## V3Si (Pm-3n): the pressure at which a target mean nearest-neighbour distance is reached

This page records a search for the pressure that gives V3Si (Pm-3n) a mean nearest-neighbour distance of 2.4076 Å, within 0.0020 Å. All runs were made with LAK in VASP. The runs are restricted to 0, 4, 8 and 12 GPa.

First, 0 GPa is tried. This gives 2.4377 Å. It is known that pressure usually brings the atoms closer together. With the current value too high, the search was therefore moved to 4 GPa, which gave 2.4228 Å. The linear estimate from the last two runs is about 8.1 GPa. At 8 GPa, the closest setting available, 2.4084 Å is obtained. Since the tolerance is satisfied, the search stops at this point, after three runs.